Which of 9 films that contain silicon has an ionisation energy of 8.503 eV, within 0.100 eV, is examined here with r2SCAN in VASP, the ionisation energy being calculated for one candidate at a time. The crystal structures had previously been relaxed with PBE.

The band gap of each candidate, known from earlier calculations, is listed in the following table.

<table>
<tr><th>candidate</th><th>crystal structure</th><th>film</th><th>band gap (eV)</th></tr>
<tr><td>Si5Ge(11-20)</td><td>P3m1</td><td>7.8 Å, H-capped</td><td>1.47</td></tr>
<tr><td>SiO2(001)</td><td>P4_12_12</td><td>10.6 Å</td><td>4.14</td></tr>
<tr><td>HfSiO4(110)</td><td>F-43m</td><td>11.7 Å</td><td>1.15</td></tr>
<tr><td>Si3H(111)</td><td>–</td><td>10 Å, H-capped, H at the surface</td><td>1.37</td></tr>
<tr><td>SiGe3(10-10)</td><td>P6_3mc</td><td>7.0 Å, H-capped</td><td>1.27</td></tr>
<tr><td>Zr2SiSnO8(100)</td><td>I-4m2</td><td>10.2 Å</td><td>3.07</td></tr>
<tr><td>Si5Te2S8(110)</td><td>–</td><td>10 Å, Te at the surface</td><td>1.88</td></tr>
<tr><td>MgSiN2(110)</td><td>I-42d</td><td>4.9 Å</td><td>2.42</td></tr>
<tr><td>TiNiSi(110)</td><td>half-Heusler</td><td>7.9 Å</td><td>0.22</td></tr>
</table>

In earlier results for films that contain silicon, crystals with a larger band gap were mostly found to have a higher ionisation energy, and this was taken into account in choosing the next candidate. The first candidate is TiNiSi(110), for which an ionisation energy of 4.202 eV is obtained. The result lies below the target. Accordingly, SiO2(001), whose band gap of 4.14 eV is larger, is calculated next and gives 8.492 eV. The target of 8.503 eV is reached within the tolerance, and the search was completed after two runs with this crystal.